At which share of O replaced by S does the density of ZrHfO4 (Cmmm) come to 4.76 g/cm³? The tolerance is 0.10 g/cm³. To answer this, I ran SevenNet-0 calculations in SevenNet. We were limited to runs at 0, 25, 50, 75 and 100 %.

A first run is made at 75 %. It gives 5.33 g/cm³. This is too high. One result is not enough to tell which way to change the setting. I therefore tried 50 %, which gives 5.87 g/cm³. The value moved away from the target. I therefore switched to the other side, to 100 %. The result is 4.73 g/cm³. This value is close enough to 4.76 g/cm³. No further runs are needed. Between the runs, an interpolation puts exactly 4.76 g/cm³ at about 98.8 %.